## Crystals of space group Pmm2: locating a crystal with a chosen minimum direct gap

We look among 8 crystals of space group Pmm2 for one with a minimum direct gap of 0.991 eV, within 0.060 eV. The minimum direct gap is calculated for one candidate at a time, with HSEsol in VASP 6.6.1. Before these calculations, all structures had been relaxed with rev-vdW-DF2. The table lists the mean atomic mass of each candidate, which is already known.

| candidate | mean atomic mass (u) |
|---|---|
| NbPb2BiO6 | 81.23 |
| NbReW2Te8 | 138.97 |
| ScNbPb2O6 | 64.83 |
| Pb4TeSe2S | 143.30 |
| NbReW2S8 | 75.27 |
| AlB3As2N2 | 29.66 |
| GaB3As2N2 | 35.00 |
| NbReW2Se8 | 106.55 |

Among crystals of space group Pmm2, those with a higher mean atomic mass mostly have a smaller minimum direct gap, according to earlier results. The search uses this trend.

For AlB3As2N2, the first candidate, the minimum direct gap is 1.621 eV.

Too high, so a crystal with a higher mean atomic mass is tried: ScNbPb2O6, at 64.83 u, which gives 3.488 eV.

For ScNbPb2O6, the value went the wrong way. The mean atomic mass alone does not decide the result. We continue. Since the value is too high, we try Pb4TeSe2S. Its mean atomic mass of 143.30 u is higher. The result is 0.536 eV.

Linear estimate: a mean atomic mass of about 131.21 u. Nearest remaining candidate: NbReW2Te8, at 138.97 u. Result: 1.000 eV.

This is the crystal sought. In total, four runs were made.